The aim is the pressure that brings the band gap of GaS (R-3m) to 1.357 eV, within 0.010 eV. Calculations with LDA in FLEUR answer this. Prior to these calculations, the structures were relaxed with HSE06+D3. Runs exist for 0, 1, 2 and 4 GPa and for no other setting.

The first run, at 0 GPa, gives 1.416 eV. The first run used an extreme setting and gave a value above the target, so only settings on one side remain. The next is 2 GPa, which gives 1.352 eV. The result matches the target of 1.357 eV within tolerance, and no further runs are needed.